Goal: a density of 1.6 g/cm³, within 0.1 g/cm³, among 12 crystals of four elements. Candidates are calculated singly with PBE+D3(BJ) in CP2K. The table below lists the mean atomic mass of every candidate, known beforehand.

```
candidate,mean atomic mass (u)
CdHgTeSe (R3m),130
MgSiAsP (R3m),40
Ga6InSb4As3 (R3m),89
Ga2InAsN2 (I-4m2),60
Hg5TeSe2S2 (I-4m2),135
AlIn4As2P3 (Cm),73
Li2HClO (Pnma),13
GeSnCO (R3m),55
Al2GaAsP2 (I-4m2),43
Al3In2SbAs4 (Cm),73
ZnHgTeS (P-4m2),106
Ag2HgGeS4 (I-4),77
```

Guide for the search: in earlier results for crystals of four elements, a higher mean atomic mass mostly came with a higher density. First comes GeSnCO, whose density is 6.0 g/cm³. The value exceeds the target. A crystal with a lower mean atomic mass is next, Li2HClO with 13 u, and it gives 1.5 g/cm³. This is the crystal sought. It was found after two runs.